The biaxial strain in the (0001) plane is varied for Nb2SeS3 (P3m1). The aim is an in-plane stress of -2.148 GPa, with a tolerance of 0.400 GPa. GPAW 26.7.0 computes each run with PBE+D3(BJ). The search is limited to the settings -2, -1, +1 and +2 %.

We start at +1 %. The result is 2.152 GPa. The value so far is too high. We know that more stretching needs more tensile stress. The next setting is therefore -1 %. It gives -2.316 GPa. That lies within the tolerance. The search took two runs. For exactly -2.148 GPa, interpolation gives a setting of about -0.92 %.